Among 13 crystals of three elements, the aim is a mean nearest-neighbour distance of 2.651 Å (tolerance 0.030 Å). Candidates are calculated one by one using PBEsol in GPAW.

The mean atomic mass of each candidate is already known and listed below.

| candidate | structure | mean atomic mass (u) |
|---|---|---|
| Si3Ge3C2 | P3m1 | 40.77 |
| TiSiGe | C2/m | 49.53 |
| Mg2Cu3Si | P6_3/mmc | 44.56 |
| KHgF3 | cubic perovskite | 59.34 |
| CaIn2Se4 | I-4 | 83.66 |
| PtGeO2 | R-3m | 74.93 |
| Mg3ZnO4 | Pm-3m | 25.29 |
| CsHgBr3 | cubic perovskite | 114.64 |
| AlNiCu | I4mm | 49.74 |
| CaBAs | C2/m | 41.94 |
| In2AgAu2 | P-3m1 | 146.29 |
| Co2NiSi6 | I4/mmm | 38.34 |
| VMoC | I-4m2 | 52.97 |

Earlier results for crystals of three elements show that a higher mean atomic mass mostly goes with a larger mean nearest-neighbour distance, which guides the choice of candidates.

We start with Mg2Cu3Si, which gives 2.561 Å. The result falls short of the target. We turn to VMoC, whose mean atomic mass is higher at 52.97 u, and obtain 1.997 Å. The rule of thumb fails for VMoC, whose result moved away from the target. The mean atomic mass alone does not decide the outcome. Since the value lies below the target, we choose CsHgBr3, a crystal with a higher mean atomic mass (114.64 u). It returns 3.003 Å. Linear estimation gives a mean atomic mass of about 93.06 u for the target. Among the candidates left, CaIn2Se4 lies nearest at 83.66 u, and its result is 2.639 Å. The search concludes with this crystal, which matches the target.